**Reaching a set band gap in GaCd2AgS4 (I-42m) by changing the share of S replaced by Se**

For GaCd2AgS4 (I-42m), which share of S replaced by Se brings the band gap to 1.32 eV, within 0.03 eV? We calculate it with r2SCAN, using the unnamed code. The available runs are at 0, 25, 50, 75 and 100 % only.

We start at 50 % and get 1.18 eV.

This is below the target, and one run is not enough to know which way to move. At 100 % the result is 0.89 eV.

A straight line through the last two runs reaches the target at about 26 %. The nearest available setting is 25 %, and it gives 1.31 eV.

This is close enough to 1.32 eV, within the tolerance. The search ends after three runs.